## Screening crystals of 5 elements by band gap

The question is which of 11 crystals of 5 elements comes within 0.20 eV of a band gap of 3.48 eV. Calculations with r2SCAN in GPAW check one candidate at a time. Earlier calculations give the formation energy of each candidate:

<table>
<tr><th>candidate</th><th>structure</th><th>formation energy (eV/atom)</th></tr>
<tr><td>ZnCdSnPbAs4</td><td>I-4</td><td>-0.17</td></tr>
<tr><td>SrCaZrHfO6</td><td>F-43m</td><td>-3.51</td></tr>
<tr><td>LuNbSiGeO8</td><td>I-4m2</td><td>-2.82</td></tr>
<tr><td>InCuGeSnO6</td><td>R3</td><td>-1.52</td></tr>
<tr><td>AlGaCuAgTe4</td><td>I-4</td><td>-0.37</td></tr>
<tr><td>Si3Ge2Sn3PbC3</td><td>Cm</td><td>0.52</td></tr>
<tr><td>Zn2Ge2SbAsP2</td><td>P1</td><td>-0.19</td></tr>
<tr><td>KLaZrHfO6</td><td>I-4</td><td>-3.50</td></tr>
<tr><td>Mg2ZnCdSeS3</td><td>Cm</td><td>-1.24</td></tr>
<tr><td>Al8SbAs4PN2</td><td>Fmm2</td><td>-0.55</td></tr>
<tr><td>Sn2Pb2TeSe2S</td><td>P4/mmm</td><td>-0.46</td></tr>
</table>

Earlier results on crystals of 5 elements guide the selection. Where the formation energy is higher, the band gap is mostly smaller. The first calculation treats ZnCdSnPbAs4 and yields 0.00 eV. That is too low, so the next candidate has a lower formation energy: LuNbSiGeO8, at -2.82 eV/atom. It gives 3.34 eV. This is the crystal sought. The search takes two runs in all.